This section identifies which of 10 crystals of three elements reaches an effective hole mass of 0.446 mₑ to within 0.070 mₑ. Each candidate is calculated in turn with PBE+rVV10L in VASP. The crystal structures had been relaxed with PBE before these calculations. The following table lists the band gap of the candidates, taken from earlier calculations.

```
candidate,band gap (eV)
La2MgO4 (I4/mmm),2.440
ScNbO4 (Cmmm),2.045
Zn6SeS5 (P3m1),1.426
YAlO3 (cubic perovskite),2.817
Mn2AsCl (P-6m2),0.601
Cd2SeS (P-4m2),0.653
Ga5InP6 (Cm),1.078
ZnCdTe2 (R3m),0.577
Cd6SeS5 (P3m1),0.641
Sc3In2N5 (R-3m),1.183
```

Earlier results for crystals of three elements show that those with a larger band gap mostly have a larger effective hole mass. This guides the choice of candidates.

The first candidate is Ga5InP6, with a calculated effective hole mass of 0.190 mₑ. This is below the target, so a crystal with a larger band gap is next: Zn6SeS5, with 1.426 eV. It gives 0.413 mₑ. It is the crystal that was looked for, and the search ends here.